Using CP2K and LDA, we search for the pressure at which H15C14SO (P-1) reaches a minimum direct gap of 0.525 eV within 0.010 eV. The crystal structures used here had previously been relaxed with r2SCAN+D3(BJ). Calculations are available only at the following settings: 0, 1, 2 and 4 GPa.

To start, we try 0 GPa, which gives 0.773 eV.

Here the first result is too high, and it came from an extreme setting. That leaves settings on one side only. Taking 2 GPa next, we obtain 0.613 eV.

From a linear estimate based on the last two results, the target lies near 3.1 GPa. At 4 GPa, the closest setting, the result is 0.522 eV.

We have reached the target of 0.525 eV within the tolerance, so we stop.